Selecting from crystals that contain rhodium by Fermi velocity

Which of 8 crystals that contain rhodium has a Fermi velocity of 8.962 ×10⁵ m/s, to within 0.100 ×10⁵ m/s? We calculate the Fermi velocity with MS2 in GPAW 26.7.0, one candidate at a time.

Below is the mean nearest-neighbour distance of each candidate, taken from earlier calculations.

```
candidate	mean nearest-neighbour distance (Å)
Rh2As (antifluorite)	2.462
Rh2P (antifluorite)	2.388
Ga2RhRu (Heusler)	2.592
Al2Rh (P4/mmm)	2.540
Rh2Sb (antifluorite)	2.588
TaRh (P4/mmm)	2.776
PtRh (P4/mmm)	2.724
Al2RhRu (Heusler)	2.582
```

Among crystals that contain rhodium, a larger mean nearest-neighbour distance has mostly gone together with a lower Fermi velocity in earlier results, and this guides our choice.

The search opens with PtRh. Its Fermi velocity is 4.040 ×10⁵ m/s. The value lies below the target. Moving to a smaller mean nearest-neighbour distance, we calculate Rh2P, whose mean nearest-neighbour distance is 2.388 Å, and get 9.016 ×10⁵ m/s. The search is finished, since this crystal comes close enough to 8.962 ×10⁵ m/s. It took two runs.